The question addressed here is which thickness of a film with (110) faces brings the minimum direct gap of GaCuSe2 (I-42d) to 1.02 eV, to within 0.01 eV, and it is answered by a series of PBE calculations with VASP 6.6.1. The setup permits computations at 6, 8, 10 and 12 Å, and no further settings are included in the series.

The first run, at 12 Å, gives 0.78 eV.

The extreme setting used in the first run produced a value that was too low, which leaves only one side of the range open. The run with 8 Å follows and gives 1.00 eV.

Since the previous step was in the right direction but too short, we proceed to 6 Å, where the result is 1.02 eV.

After three runs, the setting 6 Å gives 1.02 eV and so meets the target of 1.02 eV.